Which of 9 crystals with the Heusler structure that contain aluminium has a shear modulus of 49.10 GPa, within 4.00 GPa? Shear modulus is calculated for one candidate at a time with PBEsol in GPAW 26.7.0. The mean nearest-neighbour distance of each candidate is known from earlier calculations:

| candidate | mean nearest-neighbour distance (Å) |
|---|---|
| AlRu2Mo | 2.623 |
| LiAlAg2 | 2.705 |
| Li2AlAg | 2.687 |
| Li2TiAl | 2.667 |
| AlCu2Ag | 2.600 |
| AlOs2Mo | 2.638 |
| AlGaRu2 | 2.587 |
| Al2CoRu | 2.522 |
| TiAlNi2 | 2.525 |

The choice of the next candidate follows a trend seen in earlier results for crystals with the Heusler structure that contain aluminium: a larger mean nearest-neighbour distance mostly comes with a lower shear modulus.

1. First calculated: LiAlAg2, with a shear modulus of 37.30 GPa.
2. This is too low, so a crystal with a smaller mean nearest-neighbour distance is next: Li2AlAg, with 2.687 Å. It gives 20.63 GPa.
3. For Li2AlAg, the deviation from the target increased despite the trend in mean nearest-neighbour distance. The rule of thumb does not hold in every case. Since the value is below the target, AlOs2Mo is chosen for its smaller mean nearest-neighbour distance (2.638 Å). Result: 123.36 GPa.
4. Linear estimate from the last two results: mean nearest-neighbour distance ≈ 2.673 Å. Nearest remaining candidate: Li2TiAl (2.667 Å), result 47.96 GPa.

The result matches 49.10 GPa, so this crystal is the one sought. The search ends after four runs.